This part of the report searches for the thickness of a film with (10-10) faces that gives ZnO (wurtzite) a band gap of 0.82 eV, within 0.02 eV, based on calculations with PBE in GPAW. Only the settings 5.7, 8.5, 11.4 and 14.2 Å were available for the runs.

At 11.4 Å, the first calculation gives 0.91 eV. This is too high, and one run alone does not show which way to go, so a second run was made at 8.5 Å, which gives 1.03 eV. Since the last change moved the value away from the target, I went to the other side instead, to 14.2 Å, where the result is 0.83 eV. This meets the target of 0.82 eV within the tolerance, which brought the search to an end.